Finding the pressure that gives CaHfO3 (cubic perovskite) the wanted density

The aim here is to find the pressure at which CaHfO3 (cubic perovskite) has a density of 6.533 g/cm³, within 0.010 g/cm³. The calculations use PBE in VASP 6.6.1. We only have calculations at 0, 2, 4, 6 and 8 GPa, so those are the settings to choose from.

The search begins at 0 GPa, with a result of 6.417 g/cm³. The value so far is too low. Since pressure raises the density, the next setting to try is 4 GPa, which gives 6.566 g/cm³. The target lies between the results at 0 GPa and 4 GPa, so the next run is at 2 GPa, in between. It gives 6.493 g/cm³. No setting hits the target of 6.533 g/cm³. The results for 2 GPa and 4 GPa, which are neighbours, lie on either side of it, but neither is within the tolerance. The closer of the two is 4 GPa, with 6.566 g/cm³. A straight line between the two results reaches the target at about 3.1 GPa.

The table below lists every run from the text above, from first to last.

| pressure (GPa) | density (g/cm³) |
|---|---|
| 0 | 6.417 |
| 4 | 6.566 |
| 2 | 6.493 |